## Searching crystals of four elements for a target transverse speed of sound

I look among 10 crystals of four elements for one with a transverse speed of sound of 2.7 km/s within 0.1 km/s, calculating each candidate in turn with PBEsol in the unnamed plane-wave code.

Earlier calculations provide the mean nearest-neighbour distance for each candidate, as follows.

```
candidate   structure  mean nearest-neighbour distance (Å)
Cs2TaNbO6      P4/mmm                                 2.22
Zr2Ta2VN5       P-6m2                                 2.19
Sc3AlInN5         R3m                                 2.20
AlGaSbAs         P3m1                                 2.52
TiMnRhGe        F-43m                                 2.56
CdAu2SiTe4      I-42m                                 2.63
Ta2VWC2          P3m1                                 2.11
GaCd2AgS4       I-42m                                 2.37
Al2Cu2TeS3         C2                                 2.31
AlGaCO           P3m1                                 1.94
```

My choice was guided by earlier results for crystals of four elements. In these, a larger mean nearest-neighbour distance mostly comes with a lower transverse speed of sound.

1. For Sc3AlInN5, the first candidate, I get 5.0 km/s.
2. That is too high, so I take a crystal with a larger mean nearest-neighbour distance next: CdAu2SiTe4, with 2.63 Å. It gives 1.5 km/s.
3. From a straight line through the last two points, the target should lie at a mean nearest-neighbour distance of about 2.48 Å. Among the remaining crystals, AlGaSbAs at 2.52 Å is closest. It gives 2.6 km/s.

This is the crystal I was looking for.